Calculations with r2SCAN in VASP search 10 films that contain molybdenum for a density of states near the Fermi level of 0.848 states/eV per atom, within 0.020 states/eV per atom. One candidate is calculated at a time. Earlier calculations give the mean nearest-neighbour distance of each candidate. The table below lists them.

```
candidate         crystal structure    film  mean nearest-neighbour distance (Å)
Ta2WMo2(010)                   Fmmm   4.6 Å                                2.619
ZrMo2N3(010)                 Cmc2_1   7.5 Å                                2.135
TiMoP2(010)                    Imm2   8.2 Å                                2.411
Zr3Ru2MoSi3(010)               Amm2  11.8 Å                                2.563
WMo2C3(010)                      Cm   5.8 Å                                2.088
Mo2Si3Ge(010)                  Amm2   6.8 Å                                2.555
Nb2MoSi6(001)                  C222  13.1 Å                                2.548
WMoSi4(110)                  P4/mmm   4.5 Å                                2.518
NbWMo(010)                     Fmm2   4.5 Å                                2.606
WMo2(010)                      Fmmm   6.7 Å                                2.674
```

The search was guided by earlier results for films that contain molybdenum. In these, the density of states near the Fermi level is mostly higher where the mean nearest-neighbour distance is larger.

The search begins with Nb2MoSi6(001), which gives 0.527 states/eV per atom.

This lies below the target. A larger mean nearest-neighbour distance is needed. WMo2(010) has 2.674 Å and gives 0.842 states/eV per atom.

This crystal is the one sought. The search needed two runs in total.